Task: find the pressure at which SiGeSnS6 (Cc) has a minimum direct gap of 1.833 eV, give or take 0.005 eV. Each run uses PBE in VASP 6.6.1. Only a fixed set of settings is allowed: 0, 1, 2 and 3 GPa.

The first run is at 0 GPa. It gives 1.873 eV. The first setting was the outermost one available. Its value was too high. So the remaining choices all lie on one side. We try 1 GPa next and obtain 1.868 eV. The change was in the right direction but too small. At 2 GPa, further along, we get 1.834 eV. The target is met, so the search finishes.

For reference, the runs are set out below in the order in which they were done.

| pressure (GPa) | minimum direct gap (eV) |
|---|---|
| 0 | 1.873 |
| 1 | 1.868 |
| 2 | 1.834 |